This report covers a search for the biaxial strain in the (10-10) plane that gives In2AsN (P3m1) a mean nearest-neighbour distance of 2.281 Å within 0.001 Å, based on PBEsol calculations in VASP. The search is confined to -1.5, -1, -0.5 and 0 %, since runs are possible at these settings only.

A first run at −1.5 % gives a value of 2.276 Å. Status: the value is too low. It is known that stretching a crystal usually moves its atoms apart. Setting −0.5 % lies on the side this indicates, and its result is 2.286 Å. The last two runs, joined by a straight line, point to roughly −1.00 %. Run at −1 %: 2.281 Å. The search ends here, since the result is close enough to the target. Total: three runs.